# Finding the biaxial strain in the (001) plane that gives La2YAl3O9 (P4/mmm) the wanted density

Here we search for the biaxial strain in the (001) plane at which the density of La2YAl3O9 (P4/mmm) equals 5.95 g/cm³ to within 0.01 g/cm³, using PBE in the unnamed plane-wave code. We can only run the calculation at -0.75, 0, +0.75 and +1.5 %.

The first run, at 0 %, gives 6.06 g/cm³. With the value too high at this point, the physics helps: stretching a crystal usually lowers its density. Following that, the next setting is +1.5 %, which gave 5.95 g/cm³. With that, the result is within the tolerance and the search is done.